### The electron affinity of single layers: looking for a match

Which of 11 single layers has an electron affinity of 3.868 eV, within 0.070 eV? The electron affinity is calculated with WC in SIESTA, one candidate at a time. The atomic positions and cell shapes come from a prior relaxation at the PBEsol level. For each candidate, the band gap is already known from previous calculations:

| candidate | band gap (eV) |
|---|---|
| SiP | 1.684 |
| Ge3Sn3Se8S4 | 0.388 |
| SiAs | 1.591 |
| BiSbTeS2 | 1.131 |
| MnPO3 | 1.274 |
| Ge5SnSe8S4 | 0.170 |
| WMoSe4 | 1.626 |
| W3MoSe8 | 1.667 |
| NiPO3 | 0.885 |
| Si3As2P | 1.458 |
| BiSbTeSe2 | 0.908 |

Previous results for single layers reveal that the band gap and the electron affinity tend to move in opposite directions, those with a larger band gap mostly having a smaller electron affinity. This helps to narrow the search. Calculated first, W3MoSe8 has an electron affinity of 3.671 eV. The result falls short of the target, and the search turns to a smaller band gap. The choice is WMoSe4, at 1.626 eV, which yields 3.752 eV. With the value below the target, SiAs is chosen for its smaller band gap of 1.591 eV. Its result is 3.693 eV. Here the rule of thumb fails: SiAs moves the result away from the target, showing that the band gap does not tell the whole story. The search carries on. Since the value is too low, the next candidate should have a smaller band gap. Si3As2P, with 1.458 eV, gives 3.849 eV. With this value close to 3.868 eV, the search has found its crystal after four runs.